Using PET-OMAD-S+D3(BJ) in UPET, I searched for the biaxial strain in the (001) plane at which Sc2Al3Ga2N7 (Cm) has a density of 5.29 g/cm³, within 0.01 g/cm³. Only the settings -3.6, -2.4, -1.2 and 0 % are open to calculation here.

The first run, at 0 %, gives 5.20 g/cm³.

So far the value is too low. Since stretching a crystal usually lowers its density, I moved to -1.2 %, which gives 5.29 g/cm³.

With this result the search is finished, after two runs in total.